The task is to find, among 13 crystals of space group P6_422, one with a formation energy of -2.731 eV/atom, within 0.100 eV/atom. Candidates are calculated one after another with PBE in VASP.

The mean atomic mass of each candidate is already known and is listed below.

| candidate | mean atomic mass (u) |
|---|---|
| SiO2 | 20.0 |
| WSn2 | 140.4 |
| TaSi2 | 79.0 |
| AlCo3B2 | 37.6 |
| WSi2 | 80.0 |
| SnO2 | 50.2 |
| CrSn2 | 96.5 |
| MgNi3B2 | 37.0 |
| MgNi3C2 | 37.4 |
| MoSn2 | 111.1 |
| MgCo3C2 | 37.5 |
| TiO2 | 26.6 |
| MgMn2NiB2 | 35.7 |

For crystals of space group P6_422, earlier results suggest that the formation energy is mostly higher where the mean atomic mass is higher. We use this as a guide.

1. The first candidate is SnO2, and its formation energy comes out as -1.279 eV/atom.
2. Since the result is above the target, the next candidate should have a lower mean atomic mass. We choose SiO2 (20.0 u), which gives -2.800 eV/atom.

This crystal therefore meets the target of -2.731 eV/atom, and the search is complete.